### Looking among crystals that contain platinum for one with the wanted density

Which of these 12 crystals that contain platinum has a density of 16.086 g/cm³, within 0.500 g/cm³? To find out, I calculate the density for one candidate at a time with HSE06 in the unnamed code. Here are the candidates with their mean atomic masses, which are known in advance:

| candidate | mean atomic mass (u) |
|---|---|
| Sr2TiPtO6 (I4/m) | 51.42 |
| Pt3Ir (P4/mmm) | 194.37 |
| Al4Ni3Pt (Cmmm) | 59.89 |
| Pt2W (I4/mmm) | 191.33 |
| Ta4NiPt (I422) | 162.93 |
| SrCa5Li3Pt3 (Cm) | 74.51 |
| Al3Pt (P6_3/mmc) | 69.01 |
| PtGe2 (Pnnm) | 113.45 |
| CuPt2 (I4/mmm) | 151.24 |
| TaAg2Pt2 (Cm) | 157.37 |
| CoPtSiGe (Pmn2_1) | 88.68 |
| Pt3Rh (P4/mmm) | 172.04 |

The choice was guided by earlier results for crystals that contain platinum, where those with a higher mean atomic mass mostly had a higher density. The first candidate was Al4Ni3Pt, with a density of 8.003 g/cm³. Since the result is below the target, I moved to a higher mean atomic mass and took PtGe2 (113.45 u), which gave 10.752 g/cm³. The value is too low, so the next choice was Ta4NiPt, whose mean atomic mass is higher at 162.93 u. It came out at 16.394 g/cm³. That matches the target of 16.086 g/cm³ within the tolerance, so this is the crystal I was looking for. It took three runs to find it.